The question is this. At which biaxial strain in the (0001) plane does the Fermi velocity of ZnRuP2 (R3m) reach 3.455 ×10⁵ m/s, within 0.030 ×10⁵ m/s? Calculations with PBEsol in VASP will answer it. Runs are possible at 0, +0.8, +1.6 and +2.4 %, and at no other setting.

The first setting is +2.4 %. It gives 3.314 ×10⁵ m/s. The value from the first run is too low. That run used the outermost setting, so nothing lies further in that direction. We therefore turn to +1.6 %, and obtain 3.450 ×10⁵ m/s. The target of 3.455 ×10⁵ m/s is thus met. The search required two runs.